We look for a crystal with a net spin moment per atom of 1.58 μB, allowing 0.04 μB. There are 14 candidates, all crystals of four elements. The calculations use RPBE in VASP 6.6.1, one candidate at a time. Relaxation of the structures was done earlier, with PBE. The density of states near the Fermi level of every candidate is known from earlier calculations. Here they are.

```json
[
  {"candidate": "Zr2VRu3Si3", "structure": "Amm2", "DOS within 0.2 eV of the Fermi level (states/eV per atom)": 0.6},
  {"candidate": "MnFeNi4Pt2", "structure": "C2/m", "DOS within 0.2 eV of the Fermi level (states/eV per atom)": 0.7},
  {"candidate": "BaSrRu2O6", "structure": "I-42m", "DOS within 0.2 eV of the Fermi level (states/eV per atom)": 0.4},
  {"candidate": "Cs2MnAuCl6", "structure": "P-3m1", "DOS within 0.2 eV of the Fermi level (states/eV per atom)": 0.5},
  {"candidate": "NaLaRu2O6", "structure": "I-42m", "DOS within 0.2 eV of the Fermi level (states/eV per atom)": 0.5},
  {"candidate": "Ga2Fe3Mo3C2", "structure": "P-4m2", "DOS within 0.2 eV of the Fermi level (states/eV per atom)": 0.8},
  {"candidate": "SrCaRu2O6", "structure": "I-42m", "DOS within 0.2 eV of the Fermi level (states/eV per atom)": 0.4},
  {"candidate": "MnFeCo3Pd3", "structure": "P4mm", "DOS within 0.2 eV of the Fermi level (states/eV per atom)": 0.9},
  {"candidate": "HfFe5Ge2Sn2", "structure": "Cm", "DOS within 0.2 eV of the Fermi level (states/eV per atom)": 0.7},
  {"candidate": "Cr3Ga2Fe3C2", "structure": "P-4m2", "DOS within 0.2 eV of the Fermi level (states/eV per atom)": 0.8},
  {"candidate": "FeCu2SnS4", "structure": "I-42m", "DOS within 0.2 eV of the Fermi level (states/eV per atom)": 0.3},
  {"candidate": "V3Ga2Fe3C2", "structure": "P-4m2", "DOS within 0.2 eV of the Fermi level (states/eV per atom)": 0.9},
  {"candidate": "Ba2TiTaO6", "structure": "P4/mmm", "DOS within 0.2 eV of the Fermi level (states/eV per atom)": 0.2},
  {"candidate": "SrRu2PbO6", "structure": "I-42m", "DOS within 0.2 eV of the Fermi level (states/eV per atom)": 0.5}
]
```

Among crystals of four elements, earlier results link density of states near the Fermi level and net spin moment per atom. A higher density of states near the Fermi level mostly means a larger net spin moment per atom. We pick candidates on that basis.

The first candidate is SrCaRu2O6. Its net spin moment per atom comes out as 0.39 μB. This is too low, so we need a higher density of states near the Fermi level. MnFeCo3Pd3 has 0.9 states/eV per atom. Its result is 1.60 μB. So this is the crystal we wanted. It meets 1.58 μB.